## Adjustment of pressure to set the volume per atom of ZrO2 (fluorite)

Calculations with r2SCAN in VASP were used to find the pressure giving ZrO2 (fluorite) a volume per atom of 10.684 Å³, within 0.030 Å³. The set of settings was fixed in advance at 0, 4, 8, 12 and 16 GPa, so runs could be made at these values only.

The run at 0 GPa came first and gave 11.002 Å³.

Because pressure lowers the volume per atom and the value so far was too high, the setting 4 GPa was tried next. It gave 10.837 Å³.

A linear estimate from the last two runs put the target at about 7.7 GPa. The run was made at 8 GPa, the nearest available, and gave 10.684 Å³.

The value lay within the tolerance, which ended the search.